**Tuning the density of Si8GeC7 (Pm) by biaxial strain in the (100) plane**

At which biaxial strain in the (100) plane does the density of Si8GeC7 (Pm) come to 3.367 g/cm³, within 0.010 g/cm³? We answer this with calculations using PBE in CP2K. We restrict the calculations to the settings -1, 0, +1 and +2 %, since the setup admits no others.

At 0 %, the first calculation yields 3.435 g/cm³. The current value is too high. Since stretching a crystal usually lowers its density, the search moves to +1 %, which gives 3.385 g/cm³. The direction is right and the step too small. We run next at +2 %, which yields 3.335 g/cm³. The search ends without a match. Settings +1 % and +2 % sit next to each other and their results enclose 3.367 g/cm³, yet both miss the tolerance. The nearer one is +1 % at 3.385 g/cm³. Interpolating linearly between them gives roughly +1.4 %.